Which biaxial strain in the (10-10) plane gives Ta2NbN3 (R32) a density of 12.812 g/cm³, within 0.030 g/cm³? Runs with LDA in VASP are carried out until this is settled. Calculations can be carried out only at the following settings: -1.6, -0.8, 0, +0.8 and +1.6 %.

A first calculation is made at 0 %. The result is 13.091 g/cm³. The value obtained so far is too high. Since stretching a crystal usually lowers its density, the next run uses +0.8 %, which gives 12.947 g/cm³.

From the last two runs, a linear estimate gives about +1.55 %. The next run is made at +1.6 %, the setting closest to it, with the result 12.800 g/cm³. This result lies within the tolerance of the target, and the search ends here.